Using LDA in SIESTA, we calculate the ionisation energy of one candidate after another from 12 films with (11-20) faces until one comes within 0.100 eV of 4.605 eV. The calculations use structures that had previously been relaxed with PBEsol. The table below lists the band gap of each candidate, taken from earlier calculations.

\begin{tabular}{lrrr}
\hline
candidate & crystal structure & film & band gap (eV) \\
\hline
Mg2SeS(11-20) & R-3m & 9.4 Å & 0.9 \\
Ga3In2Sb5(11-20) & R3m & 8.9 Å & 0.6 \\
AlBAsN(11-20) & R3m & 8.1 Å & 0.6 \\
Y2ScInN4(11-20) & R3m & 8.4 Å & 0.6 \\
YCuTe2(11-20) & P3m1 & 4.3 Å & 1.5 \\
ZrZnO3(11-20) & R3c & 10.6 Å & 3.2 \\
NaLi5P2(11-20) & P3m1 & 10.8 Å & 1.1 \\
Li4CuAuSb2(11-20) & R3m & 11.3 Å & 0.2 \\
Zn4HgTe2Se3(11-20) & R3m & 8.3 Å & 1.5 \\
Zn4TeSe2S(11-20) & P3m1 & 10.0 Å & 1.8 \\
GeSnSeS(11-20) & R3m & 4.0 Å & 1.0 \\
MgAlGaO4(11-20) & R3m & 7.9 Å & 2.5 \\
\hline
\end{tabular}

Within films with (11-20) faces, earlier calculations suggest that a larger band gap usually comes with a higher ionisation energy. That tendency guides which candidate is tried next. Starting with Zn4HgTe2Se3(11-20), we obtain an ionisation energy of 5.554 eV. Since the value exceeds the target, the next candidate should have a smaller band gap. This is Ga3In2Sb5(11-20), at 0.6 eV, which yields 4.662 eV. The result fits the target, so this is the crystal in question. In all, two runs were made.